## A numerical search through crystals that contain selenium for a wanted minimum direct gap

Which of 10 crystals that contain selenium has a minimum direct gap of 0.924 eV, within 0.040 eV? I calculate the minimum direct gap candidate by candidate with PBE+D3(BJ) in VASP 6.6.1. Earlier calculations give the following volume per atom for the candidates.

| candidate | volume per atom (Å³) |
|---|---|
| Al2Se2BrCl (Pmm2) | 22.551 |
| W2Mo2Se7S (Pm) | 19.508 |
| Mg3SeS2 (P-3m1) | 17.986 |
| In8Se5S3 (P3m1) | 28.096 |
| BiSbTeSe2 (R-3m) | 28.880 |
| Zr4SeS7 (P3m1) | 22.110 |
| ZrSn3Se6S2 (P3m1) | 24.597 |
| ZrSeS (P2_1/m) | 23.156 |
| Mo3Te2Se3S (Cm) | 21.069 |
| Mo4Te3Se5 (Cm) | 21.450 |

Among crystals that contain selenium, a larger volume per atom has mostly gone with a smaller minimum direct gap in earlier results. I let this guide my choice.

Run 1: BiSbTeSe2, with a minimum direct gap of 0.313 eV. The value is below the target. I move to ZrSn3Se6S2, whose volume per atom is smaller (24.597 Å³), and obtain 0.853 eV. The linear estimate points to a volume per atom of about 24.034 Å³. I take ZrSeS, whose volume per atom of 23.156 Å³ is nearest among the remaining ones, and get 0.554 eV. With ZrSeS, the value moved away from the target. This shows that the volume per atom is not the only thing that counts. I continue. Since the result falls short of the target, I choose Mo4Te3Se5, with a smaller volume per atom of 21.450 Å³. It yields 0.934 eV. This is the crystal sought. The search is complete.